We sought to identify which of 10 crystals that contain zirconium has a minimum direct gap of 1.12 eV, to within 0.03 eV, by calculating the minimum direct gap of one candidate at a time with optB88-vdW in CP2K 2026.2. Prior to these calculations, all structures were relaxed with r2SCAN+D3(BJ). Below, the candidates are listed together with their previously known mean atomic mass.

| candidate | mean atomic mass (u) |
|---|---|
| ZrS2 (R-3m) | 51.78 |
| ZrHf2TiSe8 (P2) | 93.99 |
| ZrSe3 (P2_1/m) | 82.03 |
| ZrHf2Se4S2 (Cm) | 92.02 |
| ZrHf2SeS5 (P3m1) | 76.39 |
| ZrHfSn2S8 (Pm) | 63.63 |
| Zr2HfS6 (P-3m1) | 61.48 |
| ZrHf2Te2S4 (C2/m) | 92.40 |
| ZrO2 (R-3m) | 41.07 |
| ZrSe2 (R-3m) | 83.06 |

In previous work on crystals that contain zirconium, crystals with a higher mean atomic mass were found for the most part to have a smaller minimum direct gap. This observation informed the order in which candidates were examined. The first candidate, ZrSe2, gave a minimum direct gap of 1.06 eV. Since the value was too low, ZrSe3 was calculated next, its mean atomic mass of 82.03 u being lower. The result was 0.67 eV. The calculation for ZrSe3 moved the result in the wrong direction, showing that other factors besides the mean atomic mass play a part. The search went on. To raise the value, a candidate with a lower mean atomic mass was selected. ZrHf2SeS5, with 76.39 u, gave 1.12 eV. This crystal thus satisfies the target of 1.12 eV and concludes the search.